The question is which pressure gives ZnSnO2 (P2_1/m) a band gap of 0.20 eV, within a tolerance of 0.05 eV. Each step is a calculation with r2SCAN+D3(BJ), carried out in VASP 6.6.1. Because runs can only be performed at 0, 5, 10 and 15 GPa, the question comes down to choosing among these settings.

The first run, at 0 GPa, gives 1.10 eV. The search began at the edge of the range, where the result turned out too high. That narrowed the options to settings on one side only, and the following run, with 10 GPa, gives 0.41 eV. Fitting a straight line to the last two points puts the target near 13.0 GPa. At 15 GPa, the nearest setting available, the result is 0.17 eV. This is within the tolerance of the target value, so no further runs are needed.